**A search among sheets that contain bismuth for a chosen ionisation energy**

I searched 10 sheets that contain bismuth for an ionisation energy of 5.77 eV, allowing 0.04 eV. The calculations were made with PBEsol in VASP 6.6.1, one candidate after another. For the structures themselves, I relied on an earlier relaxation with PBE. The table below lists the band gap of each candidate, as known from earlier calculations.

| candidate | band gap (eV) |
|---|---|
| Bi4Sb2Te3Se6 | 0.82 |
| LiBiCl4 | 2.81 |
| GaBi2SbTe6 | 0.31 |
| BiSbTeSe2 | 0.79 |
| BiSb3Te2Se4 | 0.76 |
| BiSb5Te3Se6 | 0.73 |
| Bi2TeSe2 | 1.01 |
| BiSb3Te2Se2S2 | 0.89 |
| BiSb3Te6 | 0.54 |
| GeSnBi4Te8 | 0.62 |

In earlier results for sheets that contain bismuth, the band gaps and ionisation energies mostly rise together, a larger band gap going with a higher ionisation energy. I used this when choosing among the candidates. Starting with BiSb3Te6, I obtained an ionisation energy of 4.55 eV. Since this falls short of the target, I turned to a crystal with a larger band gap, namely Bi2TeSe2 (1.01 eV), and obtained 6.00 eV. On a straight line through the two latest results, the target corresponds to a band gap of about 0.94 eV. Among the remaining crystals, BiSb3Te2Se2S2 is closest at 0.89 eV. It gave 5.80 eV. This is the crystal sought. The search took three runs in total.